# Target change in volume per atom within a group of point defects in crystals that contain molybdenum

Search over 13 point defects in crystals that contain molybdenum for a change in volume per atom of 0.80 %, within 0.10 %. Method: PBE+D3(BJ). Program: the unnamed code. One candidate per run. The distance to the site's neighbours of each candidate is known from earlier calculations. The table lists them.

| candidate | crystal structure | defect | mean distance to neighbours (Å) |
|---|---|---|---|
| Mo2TeSe3 | P3m1 | As-doped, −1.5% biaxial strain in the (0001) plane, cell of 54 atoms | 2.55 |
| Mo3TeSeS4 | Cm | Br-doped, cell of 45 atoms | 2.57 |
| WMo3SeS7 | P3m1 | I-doped, cell of 48 atoms | 2.77 |
| Mo4Se3S5 | P3m1 | P-doped, cell of 36 atoms | 2.42 |
| W2Mo2Te5Se3 | Pm | As-doped, cell of 24 atoms | 2.55 |
| NbW2MoSe8 | P3m1 | Sb-doped, cell of 48 atoms | 2.68 |
| MoS2 | P6_3/mmc | Br-doped, +0.75% biaxial strain in the (0001) plane, cell of 24 atoms | 2.63 |
| MoTe2 | P2_1/m | Se-doped, cell of 24 atoms | 2.52 |
| TaMo3S8 | P-6m2 | 3.12% N | 2.01 |
| Mo4Te3S5 | P3m1 | Se-doped, cell of 48 atoms | 2.55 |
| TaMoSe2S2 | P-6m2 | As-doped, cell of 24 atoms | 2.60 |
| WMo3Se6S2 | Cm | Bi-doped, cell of 24 atoms | 2.71 |
| WMoTe2Se2 | P3m1 | S-doped, cell of 24 atoms | 2.41 |

Trend for point defects in crystals that contain molybdenum: larger distance to the site's neighbours, mostly larger change in volume per atom. Used to guide the search. The search starts with Bi-doped WMo3Se6S2. The result is 5.17 %. Too high. Next is a crystal with a smaller distance to the site's neighbours, S-doped WMoTe2Se2 at 2.41 Å. Result: -1.51 %. By a straight line through the two latest results, the target lies near a distance to the site's neighbours of 2.51 Å. Se-doped MoTe2 is closest among the rest, at 2.52 Å, and gives -0.84 %. The result is below the target. Br-doped MoS2 has a larger distance to the site's neighbours (2.63 Å) and is tried next. It gives 0.81 %. This is the crystal searched for. The search ends.